Search over strain along [1-100] under uniaxial stress for a chosen mean nearest-neighbour distance of In4TeSe2S (P3m1)

Question: at which strain along [1-100] under uniaxial stress does the mean nearest-neighbour distance of In4TeSe2S (P3m1) reach 2.6626 Å, within 0.0007 Å? Answered with SevenNet-l3i5+D3(BJ) calculations in SevenNet 0.13.0. Only the settings -3.6, -2.4, -1.2 and 0 % are open for runs.

Run 1 at 0 % yields 2.6761 Å. Current value: too high. It is known that stretching a crystal usually moves its atoms apart. This points to -1.2 % as the next setting, and it gives 2.6713 Å. From a linear estimate, the target lies at about -3.4 %. Running the nearest setting, -3.6 %: 2.6629 Å. That is near enough to 2.6626 Å, so the search ends after three runs.

All runs described above are listed below in the order in which they were made.

| strain (%) | mean nearest-neighbour distance (Å) |
|---|---|
| 0 | 2.6761 |
| -1.2 | 2.6713 |
| -3.6 | 2.6629 |